An ionisation energy of 5.32 eV, within 0.03 eV, is sought among 12 films that contain indium. The ionisation energy of each candidate is obtained separately from an r2SCAN calculation in the unnamed plane-wave code. Earlier calculations have already provided the band gap of every candidate, summarised in the table that follows.

\begin{tabular}{lrrr}
\hline
candidate & crystal structure & film & band gap (eV) \\
\hline
AlInP2(11-20) & R3m & 6.0 Å & 0.944 \\
GaInO3(100) & C2/m & 19.1 Å & 2.424 \\
InSb(001) & Pa-3 & 7.9 Å & 0.764 \\
Ga3InSb2As2(11-20) & P3m1 & 8.6 Å & 1.291 \\
InN(10-10) & wurtzite & 6.1 Å & 0.768 \\
Al3InN4(11-20) & P3m1 & 6.4 Å & 1.820 \\
In6PN5(10-10) & P31m & 10.9 Å & 0.602 \\
GaInSb2(100) & Pmn2\_1 & 4.5 Å & 1.256 \\
In3AsP2(11-20) & P3m1 & 6.2 Å & 0.867 \\
AlIn4Sb5(010) & Cm & 6.9 Å & 0.437 \\
In2CS(11-20) & R3m & 9.6 Å & 0.478 \\
AlGaIn2Sb4(010) & Cm & 4.5 Å & 1.383 \\
\hline
\end{tabular}

The choice is guided by earlier results for films that contain indium, in which the band gap and the ionisation energy mostly rise together.

The first candidate is GaInO3(100), with a calculated ionisation energy of 6.90 eV.

Since the result lies above the target, the next candidate should have a smaller band gap. The crystal In3AsP2(11-20), with 0.867 eV, gives 5.33 eV.

The value is close enough to the target of 5.32 eV, so the search ends with this crystal.